This search looked for a crystal among 10 crystals that contain potassium whose band gap was 0.95 eV to within 0.10 eV. Each candidate was calculated separately with SCAN in VASP 6.6.1. Each candidate is listed below with its mean atomic mass, which was known before the search.

| candidate | mean atomic mass (u) |
|---|---|
| K3NaTe2O6 (P-3) | 40.96 |
| K3SbS4 (I-43m) | 45.91 |
| KGaSiO4 (P6_3) | 28.70 |
| KLiTe (P4/nmm) | 57.88 |
| KHf2BiO6 (Pmm2) | 70.11 |
| KFe2As2 (I4/mmm) | 60.13 |
| K2TeO3 (P-3) | 42.30 |
| K2PtC2 (P-3m1) | 59.46 |
| K2Te (antifluorite) | 68.60 |
| KZr2AlO6 (Amm2) | 34.45 |

For crystals that contain potassium, earlier results indicated that band gap mostly fell as mean atomic mass rose, with a higher mean atomic mass giving a smaller band gap. Candidates were chosen accordingly. For the first candidate, KZr2AlO6, the calculated band gap was 3.56 eV. Being too high, the value called for a crystal with a higher mean atomic mass. KFe2As2, at 60.13 u, was chosen and gave 0.00 eV. The last two results, joined by a straight line, suggested a mean atomic mass of about 53.28 u. The next run was therefore for KLiTe, at 57.88 u, and gave 3.04 eV. To bring the value down toward the target, K2PtC2 was taken next for its higher mean atomic mass of 59.46 u. The result was 0.92 eV. This crystal was within the tolerance of the target, and the search ended after four runs.